# Picking one of the crystals that contain bromine by its maximum zone-centre phonon frequency without LO shift

The search runs over 15 crystals that contain bromine. The target maximum zone-centre phonon frequency without LO shift is 574 cm⁻¹, within 20 cm⁻¹. One candidate at a time gets a SevenNet-l3i5 calculation in SevenNet.

Each candidate comes with a known mean atomic mass. The table shows these values.

| candidate | mean atomic mass (u) |
|---|---|
| MoTeBr (F-43m) | 101.15 |
| KBrF6 (R-3) | 29.12 |
| In6Br5Cl (C2/m) | 93.66 |
| Ti2PBr (P-6m2) | 51.65 |
| KTlBr2 (P-3m1) | 100.82 |
| VCu2BrN2 (P-6m2) | 47.66 |
| Fe2AsBr (P-6m2) | 66.63 |
| Cu2BrN (P-4m2) | 55.25 |
| BeBr2 (P3_121) | 56.27 |
| Na2TaBr6 (Fm-3m) | 78.48 |
| Na2AgSbBr6 (Fm-3m) | 75.50 |
| TaCu2BrN2 (P-6m2) | 69.33 |
| Mg4AsBr5 (P-62m) | 57.17 |
| Li2BrCl (P3m1) | 32.31 |
| Tl12Br8NF (P4/m) | 142.04 |

Among crystals that contain bromine, earlier results link the two properties. A higher mean atomic mass mostly comes with a lower maximum zone-centre phonon frequency without LO shift. That guides the next choice. First up is Cu2BrN, which gives 526 cm⁻¹. We fell short. So we pick Ti2PBr, which has a lower mean atomic mass of 51.65 u. The result is 465 cm⁻¹. With Ti2PBr, we got further from the target. The rule of thumb did not hold here. The mean atomic mass clearly is not the whole story. We fell short. So we pick Li2BrCl, which has a lower mean atomic mass of 32.31 u. The result is 369 cm⁻¹. The result for Li2BrCl moved away from the target. That goes against the rule of thumb. So the mean atomic mass is not all that matters. We fell short. So we pick KBrF6, which has a lower mean atomic mass of 29.12 u. The result is 565 cm⁻¹. So KBrF6 is the answer. Its value of 565 cm⁻¹ lies within the tolerance.